H3SeC4 (P2_1/c): pressure required for a given lattice parameter a

Task: find the pressure that brings the lattice parameter a of H3SeC4 (P2_1/c) to 9.16 Å (tolerance 0.02 Å). Method: r2SCAN+D3(BJ), program: the unnamed code. The calculations are restricted to the settings 0, 2, 3 and 4 GPa.

The search begins at 0 GPa, where the value is 9.37 Å. The value so far is too high. Since pressure usually shortens the lattice parameters, the next run uses 3 GPa. It gives 9.10 Å. A line through the last two points meets the target at about 2.3 GPa. The run at 2 GPa, the nearest setting, yields 9.16 Å. The tolerance is met, so no further run is needed.

The following table gives all runs in chronological order.

```
pressure (GPa)  a (Å)
0                9.37
3                9.10
2                9.16
```